### Search among crystals of space group P4/mmm for a given minimum optical phonon frequency

The search covers 11 crystals of space group P4/mmm and looks for a minimum optical phonon frequency of 145 cm⁻¹ within 2 cm⁻¹. Each candidate is calculated in turn with PW91 in VASP 6.6.1. From earlier calculations, the candidates have the following values of volume per atom:

| candidate | volume per atom (Å³) |
|---|---|
| ScInN2 | 12.33 |
| RuMo | 14.82 |
| Al2CuRu | 13.51 |
| Nb3W | 17.66 |
| Be2PtRu | 11.17 |
| RuW | 14.97 |
| NbRu | 16.14 |
| Ti2CuRu | 14.60 |
| TaRu | 16.06 |
| ScAlN2 | 10.19 |
| Nb2CuRu | 15.85 |

Among crystals of space group P4/mmm, earlier results show that a larger volume per atom mostly goes with a lower minimum optical phonon frequency. This guides the choice of candidates. First, TaRu is calculated. Its minimum optical phonon frequency is 126 cm⁻¹. Next, with a smaller volume per atom: ScInN2 (12.33 Å³), giving 146 cm⁻¹. The crystal therefore meets the target 145 cm⁻¹, which completes the search.